The question is at which biaxial strain in the (0001) plane the density of Si3N4 (P31c) reaches 3.19 g/cm³, within 0.01 g/cm³. Calculations with PBE in VASP 6.6.1 answer it. Runs can be carried out at -1.5, -0.75, 0, +0.75 and +1.5 % and at no other settings.

The first run is at +0.75 %. It gives 3.08 g/cm³. The current value is too low. From physics, stretching a crystal usually lowers its density. The search therefore moves to 0 %. This run gives 3.12 g/cm³. The last two runs define a straight line. That line meets the target at about -1.31 %. The next run is at the nearest available setting, -1.5 %, and gives 3.19 g/cm³. The result lies within the tolerance. The search took three runs in total.